# Screening crystals that contain gallium by Debye temperature

Among 10 crystals that contain gallium, we want one whose Debye temperature is 166 K, within 10 K. The Debye temperature comes from optB86b-vdW calculations in VASP, one crystal at a time.

Here is the volume per atom for each candidate, taken from earlier calculations.

| candidate | structure | volume per atom (Å³) |
|---|---|---|
| GaAgSe2 | P-4m2 | 25.006 |
| LiGa | Fd-3m | 14.980 |
| Ru3GaC | Pm-3m | 12.841 |
| Ga2Au | antifluorite | 19.338 |
| GaSb | zinc blende | 29.249 |
| GaN | zinc blende | 11.547 |
| ScGa3 | Cu3Au type | 17.015 |
| GaAgTe2 | P-4m2 | 30.774 |
| Ga2Pt | antifluorite | 17.677 |
| GaAs | zinc blende | 23.219 |

Among crystals that contain gallium, the Debye temperature is mostly lower where the volume per atom is larger. This is known from earlier results. We choose candidates with it in mind. We start with GaSb. Its Debye temperature comes out as 247 K. The value is above the target. So the next crystal should have a larger volume per atom. GaAgTe2 has 30.774 Å³, and it gives 166 K. The search ends here, after two runs. This is the crystal we looked for.